## A search among crystals of two elements for a crystal with a given effective electron mass

This protocol describes a search through 11 crystals of two elements for an effective electron mass of 0.44 mₑ, within 0.03 mₑ. The candidates are calculated one by one with GPAW at the GLLB-SC level. We took the crystal structures from an earlier relaxation with HSE06. The following table gives, for each candidate, the minimum direct gap as found in earlier calculations.

```
candidate,minimum direct gap (eV)
ZnTe (P6_422),0.74
CdTe (wurtzite),1.37
SrSe (CsCl type),3.25
BeO (P4_2/mnm),11.07
ZrO2 (P4_2/nmc),7.32
ZnTe (zinc blende),1.87
CdP2 (Pna2_1),2.67
TiO2 (I4_1/amd),4.62
CaF2 (fluorite),13.13
Al2O3 (R-3c),9.79
ZnS (P6_3mc),3.57
```

To guide the choice, we rely on a trend seen in earlier results for crystals of two elements: where the minimum direct gap is larger, the effective electron mass is mostly larger as well.

For CaF2, the first candidate, the effective electron mass is 0.62 mₑ. The result is above the target. We therefore choose a candidate with a smaller minimum direct gap, namely BeO (11.07 eV), and obtain 0.59 mₑ. From a linear estimate through the two most recent results, the target should lie at a minimum direct gap of about 0.77 eV. The next candidate is ZnTe (P6_422), with 0.74 eV, and it gives 0.06 mₑ. The last two results, on a straight line, point to a minimum direct gap of roughly 8.15 eV. Among those left, ZrO2 is closest (7.32 eV). Result: 1.03 mₑ. A straight line through the last two results puts the target at a minimum direct gap of about 3.32 eV. Of the remaining candidates, SrSe (3.25 eV) comes nearest. It gives 0.42 mₑ. The search is complete: this is the crystal we were after, found after five runs.